The question was at which pressure the band gap of Pb5Te4S (I4/mmm) would reach 0.34 eV, within 0.01 eV. Calculations with PBE in CP2K 2026.2 were used to answer it. Only the settings 0, 0.5, 1, 1.5 and 2 GPa were open to calculation.

The first run, at 1 GPa, gave 0.28 eV. As the result lay below the target and the direction was not yet known, a second run was made at 1.5 GPa. This gave 0.26 eV. A straight line through the last two runs reached the target at about -0.50 GPa. The nearest available setting was 0 GPa, which gave 0.34 eV. This was within the tolerance: 0 GPa gave 0.34 eV, and the target of 0.34 eV was reached after three runs.

The entries in the table below follow the sequence in which the calculations were performed.

| pressure (GPa) | band gap (eV) |
|---|---|
| 1 | 0.28 |
| 1.5 | 0.26 |
| 0 | 0.34 |